Which biaxial strain in the (010) plane gives In4AsN3 (Amm2) a density of 6.41 g/cm³, within 0.01 g/cm³? Each run is a PBE calculation in VASP 6.6.1. The available settings are -2, -1, 0, +1 and +2 %, and no runs can be made at other values.

Run 1 at +2 % yields 6.12 g/cm³. So far the result is too low. Because stretching a crystal usually lowers its density, the search moves to 0 %. The result there is 6.27 g/cm³.

On a straight line through the last two runs, the target falls at about -1.9 %. The run at -2 %, closest to that, gives 6.41 g/cm³. That lies close enough to the target of 6.41 g/cm³, and the search stops here after three runs.

Each run from the text above is listed below in the sequence in which it was done.

\begin{tabular}{lr}
\hline
strain (\%) & density (g/cm³) \\
\hline
2 & 6.12 \\
0 & 6.27 \\
-2 & 6.41 \\
\hline
\end{tabular}